Matching a set substitution energy among aluminium-doped crystals that contain selenium

The task is to find, among 11 aluminium-doped crystals that contain selenium, one whose substitution energy is 0.367 eV within 0.050 eV. Calculations use PBEsol in GPAW 26.7.0, one crystal at a time. For each candidate, the change in volume per atom from earlier calculations is as follows.

```
candidate,crystal structure,defect,change in volume (%)
InCuSe2,I-42d,"Al-doped, cell of 32 atoms",-1.44
Cd4Hg2SeS5,P3m1,"Al-doped, cell of 36 atoms",-0.51
ZnCd3Se4,P-43m,"Al-doped, cell of 32 atoms",1.28
In2HgSe4,I-4,"Al-doped, cell of 35 atoms",-0.06
Cs2SiSe4,C2/m,"Al-doped, cell of 28 atoms",-0.85
CdSnSe2,P4/mmm,"Al-doped, cell of 32 atoms",-0.30
ZrSnSe2S2,Cc,"Al-doped, cell of 24 atoms",-2.63
ZnCu2GeSe4,I-4,"Al-doped, cell of 32 atoms",1.01
CdSe,zinc blende,"Al-doped, cell of 32 atoms",-0.29
ZnCd5Se6,R3,"Al-doped, cell of 24 atoms",-0.06
Zn3Cd3SeS5,Cm,"Al-doped, cell of 24 atoms",1.83
```

The choice is guided by earlier results for aluminium-doped crystals that contain selenium: where the change in volume per atom is larger, the substitution energy is mostly higher as well.

1. For Al-doped Cd4Hg2SeS5, the first candidate, the result is -1.115 eV.
2. To bring the value up, Al-doped Zn3Cd3SeS5 follows, whose change in volume per atom of 1.83 % is larger. Result: 0.649 eV.
3. The last two results, on a straight line, call for a change in volume per atom near 1.46 %. Al-doped ZnCd3Se4 comes closest with 1.28 % and gives 0.343 eV.

This is the crystal the search was for, and no further candidate is checked.